The task is to find the thickness of a film with (0001) faces at which Te (P3_221) has a surface energy of 0.478 J/m², give or take 0.006 J/m². We use PBEsol in ABINIT and try one setting after another. Only 4, 9.9, 15.9 and 21.8 Å are available as settings for the runs, and any answer must be chosen from among them.

At 15.9 Å, the starting point of the search, the result is 0.491 J/m².

The value is above the target. Since one run does not show the direction, we try 9.9 Å next and get 0.494 J/m².

The step went the wrong way. A run at 21.8 Å, on the opposite side, gives 0.475 J/m².

That result is close enough to the target, 0.478 J/m², and the search ends after three runs.

Before moving on, let us collect the runs we have just described in one table, keeping the order in which they were done.

| thickness (Å) | surface energy (J/m²) |
|---|---|
| 15.9 | 0.491 |
| 9.9 | 0.494 |
| 21.8 | 0.475 |